Which of 12 crystals that contain oxygen has a volume per atom of 11.669 Å³, within 0.400 Å³? The volume per atom is calculated with r2SCAN in VASP, one candidate at a time. The mean atomic mass of each candidate is already known and is listed below:

\begin{tabular}{lr}
\hline
candidate & mean atomic mass (u) \\
\hline
Ba2TiVO6 (P4/mmm) & 47 \\
CaTi2O5 (Cmcm) & 27 \\
Ba2ZrTiO6 (Cmcm) & 51 \\
Ca3P2O8 (R-3m) & 24 \\
KSn4P3O12 (R3c) & 40 \\
CsClO3 (Pnma) & 43 \\
Ba4ZrHf2TiO12 (P4/mmm) & 62 \\
ScGaO3 (R3m) & 33 \\
BeMoO4 (F-43m) & 28 \\
MgZnAl4O8 (Cm) & 23 \\
Li5NbO5 (C2/m) & 19 \\
Bi2SeO2 (I4/mmm) & 106 \\
\hline
\end{tabular}

Earlier results for crystals that contain oxygen show that those with a higher mean atomic mass mostly have a larger volume per atom, and this guides the choice.

Starting with MgZnAl4O8, the result is 9.718 Å³.

Since the result is too low, we pick a crystal with a higher mean atomic mass, namely ScGaO3 (33 u), and get 11.649 Å³.

This crystal matches the target of 11.669 Å³ within the tolerance, so it is the one we were looking for.